**Control of lattice parameter a in PtSeS (single layer) by share of S replaced by Te**

In this example, runs with PET-OMat-S in UPET are made at different settings of share of S replaced by Te until the lattice parameter a of PtSeS (single layer) lies within 0.01 Å of 3.91 Å. Calculations are available only at the following settings: 0, 33.3, 66.7 and 100 %.

We begin at 0 %, which yields 3.66 Å. Since the first run sat at the end of the available range and fell short of the target, the remaining candidates all lie on one side. 33.3 % is taken next and yields 3.73 Å.

The value moved toward the target without reaching it, so we continue to 66.7 %. The result is 3.82 Å. Continuing in the same direction, the next run is at 100 %, giving 3.91 Å. This meets the target of 3.91 Å within the tolerance. The search is complete.